**Determination of the share of Pd replaced by Pt at which PdSe2 (Pa-3) attains a specified lattice parameter a**

A value of the share of Pd replaced by Pt is sought for which PdSe2 (Pa-3) has a lattice parameter a of 6.2160 Å, within 0.0020 Å. The lattice parameter a is calculated with MACE-MPA-0 using MACE. Only the settings 0, 25, 50, 75 and 100 % can be used for runs.

Starting at 50 %, the calculation yields 6.2280 Å. As the result is too high and a single run does not indicate the direction, a second calculation is performed at 75 %, yielding 6.2167 Å. The target of 6.2160 Å is thus reached within the tolerance, and the search ends here.